The search covers 8 crystals that contain silver and seeks a density of 7.391 g/cm³, within 0.100 g/cm³. Each step is one WC calculation in ABINIT 10.8.3. Already known for every candidate is its mean atomic mass:

```
candidate         structure  mean atomic mass (u)
AgOsS3                  R3c                    79
Ag2S                  Pn-3m                    83
Ag2Se                 Pn-3m                    98
Ag2O                  Pn-3m                    77
MgAg3            Cu3Au type                    87
AgPt              CsCl type                   151
AlAgS2                 P3m1                    50
MgAgF3     cubic perovskite                    38
```

For crystals that contain silver, a higher mean atomic mass has mostly gone with a higher density in earlier results, and the choice follows this. The first candidate is MgAg3. Its density comes out as 8.450 g/cm³. To lower the result, the next crystal has a lower mean atomic mass: Ag2O, 77 u, giving 7.346 g/cm³. This crystal meets the target 7.391 g/cm³, and the search ends.